Finding the share of Co replaced by Ir that gives Co (hcp) the wanted lattice parameter c

What we want is the share of Co replaced by Ir at which Co (hcp) has a lattice parameter c of 4.2573 Å, give or take 0.0200 Å. To find it, we run MACE-MPA-0 calculations in MACE. Our options for the calculation are 0, 25, 50, 75 and 100 %. Any answer has to be one of these.

At 0 %, the first calculation comes out at 4.0256 Å. Because the first run used an extreme setting and undershot, every remaining candidate lies on the same side. Next up is 50 %, and it comes out at 4.2480 Å. Here the result is inside the tolerance, and the search is done after two runs.